In this protocol the volume per atom of 12 crystals that contain germanium is calculated one crystal after the other with PBE in VASP 6.6.1 until one of them reaches 26.8 Å³ within 0.5 Å³. The table below gives the known mean atomic mass of all candidates.

| candidate | mean atomic mass (u) |
|---|---|
| Ho9V4Ge (P6_3/mmc) | 125.77 |
| VNiSi2Ge2 (F222) | 51.84 |
| LuMn6Ge2Sn4 (P6/mmm) | 86.52 |
| HoVGe (Pnma) | 96.17 |
| Zn4GeSn3O12 (Cm) | 44.11 |
| PdIrGe2 (P2_1) | 110.97 |
| Ca3Co2Ge3 (Cmcm) | 57.00 |
| GeSn2C3N8 (Pm) | 32.72 |
| GeTe (zinc blende) | 100.11 |
| GePbSe2 (P4/mmm) | 109.44 |
| SiGeO4 (C2) | 27.45 |
| Dy6Mn23Ge (Fm-3m) | 77.04 |

Since earlier results for crystals that contain germanium show a larger volume per atom mostly accompanying a higher mean atomic mass, this relation serves as a guide in the search.

1. We begin with VNiSi2Ge2, and the calculation gives 13.9 Å³.
2. The result is below the target, so we continue with GePbSe2, a candidate with a higher mean atomic mass (109.44 u), and obtain 26.7 Å³.

This lies within the tolerance around the target of 26.8 Å³, so this crystal is the one sought, found after two runs.